### A search over crystals of three elements for a given density

The task is to pick out, from 13 crystals of three elements, a crystal whose density is 4.508 g/cm³ within 0.300 g/cm³. Each candidate is calculated in turn with MS2, using VASP. We already know the mean atomic mass of all the candidates. They are listed here:

```
candidate,mean atomic mass (u)
Y3AlO (Pm-3m),62
ZrAlCu2 (Heusler),61
InBP2 (P-4m2),47
CoNi3Si8 (C2/m),38
HfSiO4 (I4_1/amd),45
Hf2TaC3 (P-3m1),96
AgBiTe2 (R-3m),143
Ta3VC4 (Pm-3m),80
HfCoSi (half-Heusler),89
Ti4C3N (Pm-3m),30
AlIn3N4 (Pc),53
Li2ZrN2 (P-3m1),27
GeSnO4 (Cmmm),43
```

The choice was guided by earlier results for crystals of three elements, where those with a higher mean atomic mass mostly had a higher density.

The first calculation, for GeSnO4, gave 6.532 g/cm³.

The result lies above the target. The next candidate was Li2ZrN2, with a lower mean atomic mass of 27 u, and it gave 4.414 g/cm³.

Since that is close enough to 4.508 g/cm³, this crystal is the one the search was meant to find, and the search ends after two runs.